The task is to find the pressure at which the minimum direct gap of Se2C (Pnma) reaches 0.81 eV, within 0.08 eV. We answer this with LDA calculations in VASP 6.6.1. All structures used here were first relaxed with HSE06+D3. You can pick from 0, 2, 4 and 8 GPa, and no other settings are possible for the runs.

The first run, at 0 GPa, gives 2.48 eV. The first run, at the outermost setting, gave a value that is too high. With that, the search can only move in one direction. Next comes 2 GPa, with a result of 1.86 eV. Drawing a straight line through the last two results, the target lies near 5.4 GPa. The nearest available setting, 4 GPa, gives 1.39 eV. A linear estimate from the last two runs points to about 6.5 GPa. We take 8 GPa, the closest available setting, and get 0.82 eV. That falls within the tolerance, so the search is finished.

All runs from this page are collected below, in the order in which they were done.

| pressure (GPa) | minimum direct gap (eV) |
|---|---|
| 0 | 2.48 |
| 2 | 1.86 |
| 4 | 1.39 |
| 8 | 0.82 |